**Finding a wanted effective hole mass among crystals of three elements**

The search covers 10 crystals of three elements for an effective hole mass of 0.519 mₑ, within 0.060 mₑ. Each candidate is run separately with mBJ in VASP. The structures were relaxed beforehand with PBEsol, a different method. The band gap of every candidate is known from earlier calculations and listed below.

```
candidate	band gap (eV)
LuScO3 (P-3m1)	4.936
MgZn3Se4 (Pm)	3.022
Al4Sb3As (P-43m)	1.359
MgGeN2 (R-3m)	3.747
TaAlO4 (I4_1md)	4.194
PbSe2O5 (P2_1/c)	3.894
Cd2SnS3 (P-3m1)	0.806
MgZnSe2 (P-4m2)	3.285
ScGaO3 (R3m)	4.182
TaSbO5 (Amm2)	2.469
```

Among crystals of three elements, those whose band gap is larger have mostly shown a larger effective hole mass in earlier results. The search uses this as a guide.

First candidate: LuScO3, with an effective hole mass of 1.270 mₑ. The result is too high. Next comes MgGeN2, whose band gap is smaller (3.747 eV). It gives 0.748 mₑ. A straight line through the last two results puts the target at a band gap of about 3.225 eV. Of those left, MgZnSe2 comes nearest (3.285 eV) and gives 0.545 mₑ. This crystal fits the target, so the search stops here.